The aim is to find the strain along the line at right angles to a shortest lattice vector under uniaxial stress that brings the film height of Sc2Te2Se (single layer) to 6.670 Å, to within 0.006 Å. Each run is a calculation with PBE in GPAW. Calculations are available only at -2.4, -1.2, 0, +1.2 and +2.4 %.

A first run at 0 % yields 6.700 Å. The value is too high, and a single run does not tell which direction to take, so a second run follows at +1.2 %, giving 6.669 Å. The result is within the tolerance, and with that the search is complete after two runs. Between the runs, a value of exactly 6.670 Å would lie at roughly +1.16 %.